Calculations with PBEsol, carried out in GPAW, are used to find the strain along the line at right angles to a shortest lattice vector under uniaxial stress that brings the minimum direct gap of BiSbTe2Se (single layer) to 0.820 eV, within 0.010 eV. Calculations are available only at the following settings: 0, +1.5, +3 and +4.5 %.

At 0 %, the starting point, the result is 0.960 eV. Too high a value at the very first setting, which lies at one end of the range, leaves settings on one side only. Of these, +1.5 % is tried next and gives 0.902 eV.

Drawing a straight line through the two latest results puts the target near +3.6 %. At +3 %, the nearest setting, the result is 0.815 eV. With that, the result lies within the tolerance, and the search stops after three runs.

For reference, the runs appear here in the order in which they were made.

| strain (%) | minimum direct gap (eV) |
|---|---|
| 0 | 0.960 |
| 1.5 | 0.902 |
| 3 | 0.815 |